Finding the shear strain between [001] and [110] that gives Ca (fcc) a chosen electron mean free path at 300 K

At which shear strain between [001] and [110] does the electron mean free path at 300 K of Ca (fcc) reach 18.46 nm, within 0.10 nm? This section answers the question with PBEsol calculations in the unnamed code. The set of allowed settings is limited to 0, +1.5, +3 and +4.5 %.

At 0 %, the first run gives a value of 15.81 nm. The first run was made at an extreme setting, and the result was below the target. This leaves settings on one side only. We therefore try +3 % next and obtain 16.70 nm. That step was in the right direction, but short of the target. A run further on, at +4.5 %, gives 18.39 nm. This is within the tolerance, so the search ends after three runs.